### Setting the band gap of Mg2ZnCdO4 (P3m1) through the biaxial strain in the (11-20) plane

This section describes how I searched for the biaxial strain in the (11-20) plane at which the band gap of Mg2ZnCdO4 (P3m1) equals 0.70 eV within 0.01 eV, with calculations at the PBE level in VASP. Only 0, +1.2, +2.4 and +3.6 % can be used as settings.

A first run at 0 % results in 0.80 eV.
First run: an extreme setting, and the value is too high. There is nothing further out in that direction, so the search moves the other way. +2.4 % gives 0.70 eV.
The value is within the tolerance, so the search was complete after two runs.